Picking out one of the crystals that contain phosphorus by its elastic constant C11

We're looking among 9 crystals that contain phosphorus for one with an elastic constant C11 of 134 GPa, give or take 5 GPa. Each candidate is calculated with PBEsol in the unnamed plane-wave code, one after the other. The table below lists the formation energy for every candidate, taken from earlier calculations.

| candidate | formation energy (eV/atom) |
|---|---|
| CsRe2P2 (I4/mmm) | -0.2454 |
| In3Sb2P (P3m1) | -0.0708 |
| Hf2AsP (P6_3/mmc) | -1.2747 |
| ZrTiCo2P2 (P-4m2) | -1.0585 |
| Al6AsP5 (P3m1) | -0.5508 |
| In5Bi2P3 (I-4m2) | -0.0323 |
| Ga2CuPSe2 (I-4m2) | -0.4305 |
| Al5AsP3N (R3m) | -0.5055 |
| SrHfP2 (R-3m) | -1.2382 |

Among crystals that contain phosphorus, a higher formation energy has mostly gone with a lower elastic constant C11 in earlier results, so we can use the formation energy as a guide. So we try CsRe2P2 first, and the elastic constant C11 is 111 GPa. The value is below the target, so we move to Al5AsP3N, with its lower formation energy of -0.5055 eV/atom. It gives 135 GPa. So this crystal is the match, and the search ends after two runs.